This section determines the biaxial strain in the (001) plane at which the mean nearest-neighbour distance of Zr2HfCN2 (C2/m) reaches 2.2668 Å, within 0.0009 Å. The question is answered by calculations with PBEsol in Quantum ESPRESSO. Calculations can be performed only at the following settings: -0.5, 0, +0.5 and +1 %.

At 0 %, the first run produces a value of 2.2649 Å.

The result so far is too low. The relation that stretching a crystal usually moves its atoms apart determines the side on which the search continues, and the calculation at +0.5 % yields 2.2694 Å. Although the results for the adjacent settings 0 % and +0.5 % enclose the target of 2.2668 Å, both lie outside the tolerance. Of the two, 0 % gives the closer value, 2.2649 Å. On a linear interpolation the target would be reached at about +0.21 %.